## Adjusting pressure to reach a target basal-plane lattice thermal conductivity at 300 K in GaInP2 (P3m1)

This search looks for the pressure that brings the basal-plane lattice thermal conductivity at 300 K of GaInP2 (P3m1) to 40.16 W/(m K) within 0.10 W/(m K). All runs use PET-OMat-S+D3(BJ) in UPET. Runs are possible only at the following settings: 0, 0.5, 1 and 1.5 GPa.

The first run, at 0 GPa, gives 41.57 W/(m K).
Starting from an end setting gave a result that is too high. The search therefore proceeds in the one direction left open, to 0.5 GPa, where the result is 40.97 W/(m K).
A straight line through the last two runs reaches the target at about 1.18 GPa. The nearest available setting is 1 GPa, which gives 40.10 W/(m K).
This meets the target: at 1 GPa the value is 40.10 W/(m K), after three runs.